This example searches 12 crystals of three elements for an elastic constant C11 of 59.2 GPa, within 6.0 GPa. Using UPET with PET-OMAD-S, we calculate the candidates one by one. The table below lists the mean nearest-neighbour distance of each candidate, taken from earlier calculations.

| candidate | structure | mean nearest-neighbour distance (Å) |
|---|---|---|
| KYCu10 | P6/mmm | 2.5335 |
| BiVO4 | I4_1/a | 1.8402 |
| KIn6Ag4 | P-6m2 | 2.8960 |
| ZrSi4Ge5 | I-4m2 | 2.4216 |
| RbLaS2 | R-3m | 3.0129 |
| CsKS2 | P-62m | 2.6957 |
| YOs4Sb12 | Im-3 | 2.6662 |
| ZrSO | P2_13 | 2.2401 |
| NbAl10W | R-3 | 2.7210 |
| Zr2VC3 | P-3m1 | 2.2174 |
| La3InN | Pm-3m | 2.7590 |
| CsCaF3 | cubic perovskite | 2.4312 |

In earlier results for crystals of three elements, the mean nearest-neighbour distance and the elastic constant C11 have mostly moved in opposite directions, so that a larger mean nearest-neighbour distance usually means a lower elastic constant C11. We follow this pattern when choosing the next candidate.

For the first candidate, KYCu10, the elastic constant C11 is 142.6 GPa. Too high. La3InN, with a larger mean nearest-neighbour distance of 2.7590 Å, comes next. It yields 124.5 GPa. This is too high, so a crystal with a larger mean nearest-neighbour distance comes next: KIn6Ag4, with 2.8960 Å. It gives 79.7 GPa. A linear estimate from the two most recent results suggests a mean nearest-neighbour distance of roughly 2.9587 Å. The closest candidate left is RbLaS2, at 3.0129 Å, which yields 63.1 GPa. This crystal therefore meets the target, and the search stops after four runs.